The pressure is sought at which CaTi2GeO6 (Fm-3m) has a lattice parameter a of 7.6077 Å, within 0.0050 Å, using calculations with PBEsol in Quantum ESPRESSO 7.5. Runs could be performed at 0, 3, 6 and 9 GPa and at no other settings.

Starting at 3 GPa, the result is 7.6442 Å. The result is too high, and because pressure usually shortens the lattice parameters, the search moves to 9 GPa, where the value is 7.5747 Å. A linear estimate from the last two runs puts the target near 6.2 GPa. The closest setting available is 6 GPa, which gives 7.6080 Å. This meets the target: at 6 GPa the value is 7.6080 Å, after three runs in all.